Target: a volume per atom of 11.186 Å³ for Nb5N6 (P6_3/mcm), within 0.020 Å³. To get there, the biaxial strain in the (10-10) plane is changed and each run is calculated in MACE with MACE-MPA-0. The available settings are -2.4, -1.6, -0.8 and 0 %, and no others can be run.

Run 1, at 0 %, yields 11.307 Å³. Stretching a crystal usually gives it more volume. With the value too high, that points to −1.6 % as the next setting. Result: 11.091 Å³. Drawing a straight line through the two latest results points to roughly −0.90 %. At −0.8 %, the nearest setting, the value is 11.197 Å³. That is within the tolerance of the target, so the search stops here.